# Selecting from crystals that contain hafnium a crystal with a required density of states near the Fermi level

Which of 10 crystals that contain hafnium has a density of states near the Fermi level of 1.235 states/eV per atom, within 0.040 states/eV per atom? To find out, the density of states near the Fermi level was calculated for one candidate after another with WC in PySCF 2.15.1. The geometries come from an earlier relaxation with PBEsol.

The mean atomic mass of each candidate is already known and is listed in the table below.

```
candidate,mean atomic mass (u)
HfCu (CsCl type),121.0
HfTiCN (P4/mmm),63.1
HfC (rock salt),95.3
HfSi (Pnma),103.3
Ba3Hf3Al2 (P-4m2),125.2
HfTa2Si4Ge2 (C222),88.7
HfRh3 (Cu3Au type),121.8
HfMoSe5 (I4mm),95.6
ZrHfCN (P4/mmm),73.9
HfTaCN (P4/mmm),96.4
```

The choice of candidates was guided by earlier results for crystals that contain hafnium, in which a higher mean atomic mass is mostly accompanied by a higher density of states near the Fermi level.

For the first candidate, HfMoSe5, the density of states near the Fermi level is 0.618 states/eV per atom.

Since the result is too low, I moved to Ba3Hf3Al2, whose mean atomic mass is higher at 125.2 u, and this gives 1.228 states/eV per atom.

The result is within the tolerance of the target, which means this is the crystal being looked for. The search took two runs.